The target is a density of 6.385 g/cm³ for MgNi3C (Pm-3m). A deviation of up to 0.020 g/cm³ is acceptable. We change the biaxial strain in the (001) plane and calculate with revPBE in SIESTA. Only the following settings can be chosen for a run: -3.6, -2.4, -1.2 and 0 %.

Let us start with 0 %. The result is 6.188 g/cm³.

The current value is too low. Here the physics helps, since stretching a crystal usually lowers its density. The next setting is therefore -1.2 %. It gives 6.289 g/cm³.

The last two runs define a straight line. That line hits the target near -2.3 %. We run at -2.4 %, the nearest setting, and obtain 6.392 g/cm³.

We have hit the target within the tolerance. The search is over.